Setting the density of B5As3N2 (Imm2) by adjusting the pressure

The density of B5As3N2 (Imm2) depends on the pressure, and the task is to find the setting at which it equals 4.908 g/cm³ within 0.020 g/cm³. All calculations use PBE in VASP 6.6.1. Only the settings 0, 4, 8, 12 and 16 GPa are available for the runs.

At 4 GPa, the first run gives a value of 5.014 g/cm³. Pressure raises the density, as is known from physics. With the current value too high, this fixes the side on which the next setting lies, and 0 GPa was therefore run. Its result was 4.907 g/cm³.

The value now agrees with the target of 4.908 g/cm³ within the tolerance, and the search is complete after two runs. A closer estimate follows from interpolating between the runs, which gives about 0.04 GPa for exactly 4.908 g/cm³.